Biaxial strain in the (100) plane as a control on the density of ZrHf3N2 (Amm2)

This search targets a density of 11.68 g/cm³, within 0.02 g/cm³, for ZrHf3N2 (Amm2). The variable is the biaxial strain in the (100) plane, and SevenNet-l3i5 calculations in SevenNet supply each value. Only the settings -1.5, -0.75, 0, +0.75 and +1.5 % enter the calculations, so the answer must come from among them.

The first run, at 0 %, gives 11.50 g/cm³.

The current result is too low, and stretching a crystal usually lowers its density. The next run therefore uses -1.5 % and yields 11.69 g/cm³.

The value now falls within the tolerance, which ends the search after two runs.

An interpolation between the runs locates exactly 11.68 g/cm³ near -1.421 %.